In this section I look among 13 crystals that contain aluminium for one whose formation energy is -2.966 eV/atom, to within 0.100 eV/atom. Each candidate was calculated in turn with PBE+U, using VASP. For each candidate I already have the volume per atom from previous calculations, which the following table lists.

\begin{tabular}{lr}
\hline
candidate & volume per atom (Å³) \\
\hline
GdHoAl6 (P6\_3/mmc) & 19.5 \\
EuAl4Ni (P2\_1/m) & 18.2 \\
GdAl4Co (Pmma) & 17.3 \\
AlGaNi3O6 (Cm) & 11.1 \\
GdMgAl2 (Pnma) & 22.0 \\
GdAlGa2 (R-3m) & 19.9 \\
Sr2MnAlO5 (Ima2) & 13.2 \\
GdAl2Rh4Ge4 (I-42m) & 17.9 \\
Eu2TaAlO6 (Fm-3m) & 12.1 \\
Gd3AlSe2S4 (Cmc2\_1) & 24.8 \\
RbAlNiF6 (Imma) & 14.4 \\
LiAl2Co3O8 (R3m) & 9.2 \\
Gd2Al9Ir3 (Cmcm) & 17.0 \\
\hline
\end{tabular}

My choice is guided by earlier results for crystals that contain aluminium, in which those with a larger volume per atom mostly also show a higher formation energy.

A first calculation, for Gd3AlSe2S4, gives -2.037 eV/atom. As the value is too high, I went on to GdMgAl2, whose volume per atom of 22.0 Å³ is smaller. The calculation gives -0.299 eV/atom. Contrary to expectation, GdMgAl2 moves the result away from the target. The volume per atom is thus only a partial guide, but I keep to the search. Since the value exceeds the target, the next candidate should have a smaller volume per atom. I chose Eu2TaAlO6 (12.1 Å³) and obtained -3.461 eV/atom. From the last two results, a linear estimate gives a volume per atom of about 13.6 Å³ for the target. The candidate left with the closest volume per atom is Sr2MnAlO5 (13.2 Å³), and it gives -2.898 eV/atom. That matches the target of -2.966 eV/atom, and the search among the crystals is complete.